**ZnSe (wurtzite): adjusting share of Se replaced by S to reach a given density**

I ask at which share of Se replaced by S the density of ZnSe (wurtzite) reaches 5.088 g/cm³, within 0.050 g/cm³, and answer it with SevenNet-0 calculations in SevenNet. For this question I am restricted to runs at 0, 25, 50, 75 and 100 %.

I start at 50 % and obtain 4.580 g/cm³. This lies too low, but from one point I cannot tell which way the setting should move. A second run at 0 % gives 5.057 g/cm³. This result lies close enough to 5.088 g/cm³, and the search ends after two runs.